The question was at which share of V replaced by Hf the mean nearest-neighbour distance of TiV3Mo8 (P-4m2) reached 2.755 Å, within 0.004 Å. We answered it with PBEsol calculations in GPAW. Runs were possible only at 0, 33.3, 66.7 and 100 %.

A first run at 100 % came out at 2.776 Å.

The first run sat at the edge of the available settings, and its value came out too high. That left one side to search. 66.7 % came next and gave 2.756 Å.

That met the tolerance. The search was over after two runs.